Which of 14 crystals that contain zinc had a minimum direct gap of 1.25 eV, within 0.10 eV? To find out, we calculated the minimum direct gap of one candidate at a time, using HSE06@PBE in GPAW. Before these calculations, the crystal structures had been relaxed with PBEsol.

The table below lists the mean atomic mass of each candidate, which was already known before the search.

\begin{tabular}{lrr}
\hline
candidate & structure & mean atomic mass (u) \\
\hline
MgZnSi2O6 & Cm & 24.2 \\
Zn2BeSeS2 & Imm2 & 47.1 \\
Zn3TeSe2 & I-4m2 & 80.3 \\
Zn3P2O8 & P2\_1/c & 29.7 \\
MgZn7Se8 & Pm & 69.6 \\
MgZn2Se3 & P3m1 & 65.3 \\
ZnO & wurtzite & 40.7 \\
Mg3ZnO4 & Pmm2 & 25.3 \\
Zn2Al3InO8 & R-3m & 32.5 \\
ZnCd5S6 & R3 & 68.3 \\
ZnCd3HgTe5 & Cm & 124.1 \\
Zn3Se2S & Cmc2\_1 & 64.4 \\
Cs2ZnSnI6 & P4/m & 121.1 \\
ZnCd2F6 & Immm & 44.9 \\
\hline
\end{tabular}

We used a trend seen in earlier results for crystals that contain zinc: those with a higher mean atomic mass mostly had a smaller minimum direct gap. This guided which candidate we picked. We began with Zn3TeSe2 and obtained a minimum direct gap of 1.99 eV. We were above the target. Following the rule of thumb, we tried Cs2ZnSnI6, whose mean atomic mass of 121.1 u is higher. The result was 1.89 eV. Too high. We moved to a crystal with a higher mean atomic mass and chose ZnCd3HgTe5, at 124.1 u. Its result was 1.22 eV. Its result fell within the tolerance of the target, and we ended the search after three runs.